We look for the strain along [100] under uniaxial stress at which W3MoO12 (Cm) has a volume per atom of 13.951 Å³, within 0.009 Å³, using PBEsol calculations in VASP 6.6.1. Calculations are available only at the following settings: -2.4, -1.2, 0, +1.2 and +2.4 %.

At +2.4 %, the result is 14.034 Å³. So far the result is too high. It is known that stretching a crystal usually gives it more volume. The search therefore continues with +1.2 % and obtains 14.004 Å³. The linear estimate from the last two runs is about -0.9 %. We take -1.2 %, the nearest setting available, and obtain 13.908 Å³. From the last two runs, a linear estimate gives about -0.1 %. The closest available setting, 0 %, yields 13.956 Å³. Here the result meets the tolerance, and the search ends.